**A crystal with a set ionisation energy, chosen from films with (100) faces**

The ionisation energy of 12 films with (100) faces is calculated one by one with rSCAN in VASP until one comes within 0.100 eV of 6.106 eV. Before these calculations, the structures were relaxed with PBEsol. The table below collects the band gap of the candidates, as found in earlier calculations.

| candidate | crystal structure | film | band gap (eV) |
|---|---|---|---|
| Ga3Sb2As(100) | I-4m2 | 4.2 Å | 0.971 |
| Si3Ge(100) | Fmm2 | 11.7 Å, H-capped | 1.032 |
| Ga2O3(100) | – | 12 Å, Ga at the surface | 2.866 |
| Ga3InO6(100) | – | 12 Å, In at the surface | 2.704 |
| Ag2Se(100) | P2_12_12_1 | 9.0 Å | 1.447 |
| RbC2N3(100) | Pbcm | 8.6 Å | 4.979 |
| Al4GaAs5(100) | Imm2 | 8.0 Å | 1.430 |
| Pb2SeS(100) | Pmn2_1 | 8.6 Å | 1.257 |
| ZrO2(100) | P4_2/nmc | 9.0 Å | 3.493 |
| YNbO4(100) | P2_1 | 5.1 Å | 3.108 |
| ZrSe2(100) | Pca2_1 | 6.7 Å | 1.004 |
| Si5Sn(100) | I-4m2 | 7.9 Å, H-capped | 1.038 |

Among films with (100) faces, a larger band gap has mostly gone with a higher ionisation energy in earlier results, and the search uses this as a guide.

Starting with YNbO4(100), the calculation gives 7.111 eV. This is too high, so a crystal with a smaller band gap is next: Al4GaAs5(100), whose band gap is 1.430 eV. It gives 5.621 eV. The result is too low. Turning to a larger band gap, the next candidate is Ag2Se(100) (1.447 eV), which gives 5.653 eV. With the value too low, a candidate with a larger band gap follows. Ga3InO6(100), whose band gap is 2.704 eV, gives 7.059 eV. For reference, the band gap sought lies in the interval from 1.447 eV to 2.704 eV, as follows from the results so far and the rule used to choose candidates. The untried candidates all lie outside this interval. The search therefore closes without a match, and the closest computed value is 5.653 eV, for Ag2Se(100).